Reaching a chosen lattice parameter c in SrZrAl2O6 (I-42m) by adjusting the pressure

This work finds, by LDA calculations with SIESTA, the pressure for which the lattice parameter c of SrZrAl2O6 (I-42m) equals 7.4184 Å to within 0.0040 Å. Runs are available at 0, 2.5, 5 and 10 GPa and at no intermediate values.

At 2.5 GPa, the initial calculation yields 7.4350 Å. Physical reasoning sets the next step: pressure usually shortens the lattice parameters. As the value is too high, the search continues at 5 GPa and obtains 7.4176 Å. This lies within the tolerance of the target, so the search ends after two runs. The interpolated setting for exactly 7.4184 Å is about 4.89 GPa.